The aim of this search is to find the share of Cu replaced by Ag at which the formation energy of Cu2O (Pn-3m) reaches -0.346 eV/atom, within 0.020 eV/atom. Each run is a MACE-MPA-0 calculation in MACE 0.3.16. Only the settings 0, 25, 50, 75 and 100 % can be computed.

The search starts at 25 %, where the result is -0.437 eV/atom.

That is lower than needed. To find out which way to go, a second run is made at 50 %, with the result -0.354 eV/atom.

That is close enough to the target of -0.346 eV/atom, and the search stops after two runs.